Here we search 14 oxygen-doped crystals for a substitution energy of −1.85 eV. The tolerance is 0.30 eV. We calculate one candidate after the other with r2SCAN in VASP. First, the distance to the site's neighbours of every candidate. Earlier calculations give these values:

| candidate | crystal structure | defect | mean distance to neighbours (Å) |
|---|---|---|---|
| Ti8N5 | P-4m2 | O-doped, cell of 26 atoms | 2.1243 |
| FeF3 | R-3c | O-doped, cell of 32 atoms | 1.7892 |
| MoB2 | P6/mmm | O-doped, cell of 24 atoms | 1.7823 |
| SrN2 | I4/mmm | O-doped, cell of 24 atoms | 1.4566 |
| Y2Sc3N5 | Immm | O-doped, cell of 30 atoms | 2.3673 |
| HfTi2N3 | I4/mmm | O-doped, cell of 30 atoms | 2.2717 |
| Zn4Si3GeN8 | P1 | O-doped, cell of 32 atoms | 1.7335 |
| Si2GeC | Pmm2 | O-doped, cell of 32 atoms | 2.3452 |
| Al4As3P | R3m | O-doped, cell of 32 atoms | 2.2736 |
| Zr3N2 | R-3c | O-doped, cell of 30 atoms | 2.3082 |
| Al2GaN3 | C222 | O-doped, cell of 24 atoms | 1.9864 |
| MgSnN2 | R3m | O-doped, cell of 28 atoms | 2.0939 |
| Al2GaF9 | Cmmm | O-doped, cell of 24 atoms | 1.8405 |
| BaIr2B2 | I4/mmm | O-doped, cell of 25 atoms | 2.3974 |

Earlier results for oxygen-doped crystals link the two properties the opposite way: a larger distance to the site's neighbours mostly comes with a lower substitution energy. This holds for oxygen-doped crystals, and we use it to guide the choice.

We begin with O-doped BaIr2B2 and get −3.30 eV.

The result is too low. We move to a smaller distance to the site's neighbours and take O-doped HfTi2N3 (2.2717 Å). It gives −1.43 eV.

The linear estimate from the last two results is a distance to the site's neighbours of about 2.2999 Å. O-doped Zr3N2, at 2.3082 Å, is the nearest one left. Its result is −1.96 eV.

It meets the target within the tolerance. We have found our crystal.